Calculations with r2SCAN+rVV10 in the unnamed code are used to locate the share of Mo replaced by W at which the lattice parameter c of TiMoSe4 (P-6m2) equals 12.9502 Å to within 0.0020 Å. Runs are available only at 0, 33.3, 66.7 and 100 %.

The first run, at 66.7 %, gives 12.9369 Å. Since the result lies below the target and the direction of change is not yet known, a second run follows at 33.3 %: 12.9237 Å. The direction was wrong. A run at 100 %, on the opposite side, gives 12.9501 Å. This meets the target of 12.9502 Å within the allowed deviation. No further runs are needed.